Ge (diamond): adjusting strain along [110] under uniaxial stress to obtain a required density

The density of Ge (diamond) is to be brought to 5.423 g/cm³, within 0.007 g/cm³, by adjusting the strain along [110] under uniaxial stress. All runs use Tersoff in LAMMPS. The runs were restricted to -3.6, -2.4, -1.2 and 0 %, and no other settings can be evaluated.

At 0 %, the initial calculation yields 5.330 g/cm³.
At this stage the result is too low. It is known that stretching a crystal usually lowers its density. The search therefore moves to -2.4 %, where the value is 5.409 g/cm³.
The direction was correct, though the step was too small. At -3.6 %, further on, the value is 5.445 g/cm³.
Between -3.6 % and -2.4 %, two neighbouring settings, the result passes through the target of 5.423 g/cm³. Neither setting, however, gives a value within the tolerance, so the search finds no match. The nearest value is 5.409 g/cm³, obtained with -2.4 %. Interpolating linearly gives an estimate of about -2.9 % for the target.

Table of all runs, listed in the order of execution:

```
strain (%)	density (g/cm³)
0	5.330
-2.4	5.409
-3.6	5.445
```